The aim is an electron affinity of 1.628 eV (within 0.100 eV) among 12 films that contain oxygen. PBE+D4 calculations in VASP 6.6.1 treat one candidate at a time. Before the present calculations, each structure was relaxed with PBE.

From earlier calculations, the band gap of every candidate is already known and is given in the following table.

```
candidate,crystal structure,film,band gap (eV)
ZnO(10-10),wurtzite,14.2 Å,0.83
Si5Se2O8(001),–,"9 Å, Se at the surface",2.39
BaSrO2(110),P4/mmm,5.4 Å,1.62
LaBO3(010),P2_1/m,5.1 Å,3.59
InHO2(100),Pmn2_1,6.7 Å,1.58
La2O3(0001),P-3m1,18.5 Å,3.96
Al2CuAgO4(11-20),P-6m2,4.4 Å,0.96
SiO2(001),–,"9 Å, O at the surface",3.52
Ag2O3(010),Fdd2,12.9 Å,0.21
CsClO4(001),F-43m,16.2 Å,5.20
Ga2O3(100),C2/m,6.1 Å,2.03
Mg2ZnO3(010),Immm,4.3 Å,2.24
```

For films that contain oxygen, earlier results show that a larger band gap mostly goes with a smaller electron affinity. This trend guides the choice of the next candidate.

The calculation for Al2CuAgO4(11-20) comes first and returns 3.649 eV. Next is Si5Se2O8(001), whose band gap of 2.39 eV is larger. Its result is 4.056 eV. Against expectation, Si5Se2O8(001) moves the result away from the target, so more than band gap is at work. The search proceeds. Since the value is too high, La2O3(0001) is tried next, having a larger band gap of 3.96 eV. It yields 1.579 eV. This identifies the crystal sought, which concludes the search.